Screening films that contain indium for a target electron affinity

This entry follows a search through 11 films that contain indium for an electron affinity of 4.22 eV, within 0.08 eV. Each candidate is calculated in turn with LDA, using CP2K. The structures used here come from an earlier relaxation with r2SCAN. From earlier calculations, the candidates have the following values of band gap:

```json
[
  {"candidate": "YSc2InN4(100)", "crystal structure": "I4/mmm", "film": "7.0 Å", "band gap (eV)": 0.96},
  {"candidate": "Ga2In3P5(100)", "crystal structure": "C2", "film": "18.0 Å", "band gap (eV)": 1.03},
  {"candidate": "AlInP2(100)", "crystal structure": "P-4m2", "film": "10.0 Å", "band gap (eV)": 0.88},
  {"candidate": "Sc4InN5(010)", "crystal structure": "Immm", "film": "6.8 Å", "band gap (eV)": 0.63},
  {"candidate": "GaIn3Te2Se2(100)", "crystal structure": "C2", "film": "4.1 Å", "band gap (eV)": 1.30},
  {"candidate": "In3SbAs2(100)", "crystal structure": "I-4m2", "film": "8.8 Å", "band gap (eV)": 0.58},
  {"candidate": "In3BiS6(010)", "crystal structure": "P2_1/m", "film": "5.8 Å", "band gap (eV)": 0.53},
  {"candidate": "Sc4AlInN6(010)", "crystal structure": "C2/m", "film": "9.4 Å", "band gap (eV)": 1.02},
  {"candidate": "ScInO3(0001)", "crystal structure": "R-3", "film": "4.8 Å", "band gap (eV)": 2.11},
  {"candidate": "Al2InBP4(11-20)", "crystal structure": "P3m1", "film": "3.8 Å", "band gap (eV)": 1.21},
  {"candidate": "AlGa2In2P5(11-20)", "crystal structure": "R3m", "film": "6.0 Å", "band gap (eV)": 0.55}
]
```

Among films that contain indium, a larger band gap has mostly gone with a smaller electron affinity in earlier results, and the search uses that as a guide.

A first calculation for Sc4AlInN6(010) gives an electron affinity of 2.92 eV. Since that is too low, we pick In3BiS6(010), whose band gap is smaller at 0.53 eV. Its result is 5.09 eV. Drawing a straight line through the last two points, the target should sit near a band gap of 0.73 eV. Sc4InN5(010) is nearest among those left, with 0.63 eV, and comes out at 3.59 eV. From the last two results, a straight line suggests a band gap of roughly 0.59 eV. We try In3SbAs2(100) (0.58 eV), the nearest remaining, and get 4.21 eV. That matches the target of 4.22 eV, so the search ends here.